**Screening crystals of space group P6_3/mmc for a crystal with a given Young's modulus**

Which of 8 crystals of space group P6_3/mmc has a Young's modulus of 107 GPa, within 4 GPa? We answer this by calculating candidates one by one with PBE in Quantum ESPRESSO.

Earlier calculations provide the mean nearest-neighbour distance of each candidate, and we list these values here.

```
candidate,mean nearest-neighbour distance (Å)
RbF,2.77
MgO,2.03
NaNbSe2,2.72
GaInO3,2.01
NaNbO2,2.21
ScN,2.15
NaNbS2,2.59
SrGa2P2,2.59
```

Earlier results help here. Among crystals of space group P6_3/mmc, those whose mean nearest-neighbour distance is larger mostly have a Young's modulus that is lower, and this guides the choice.

The search opens with NaNbO2, whose Young's modulus is 244 GPa. This is too high, so we turn to a crystal with a larger mean nearest-neighbour distance: RbF, with 2.77 Å. It gives 16 GPa. That falls short, so a crystal with a smaller mean nearest-neighbour distance is next. For SrGa2P2, with a mean nearest-neighbour distance of 2.59 Å, we find 106 GPa. This is the crystal we wanted, and the search ended after three runs.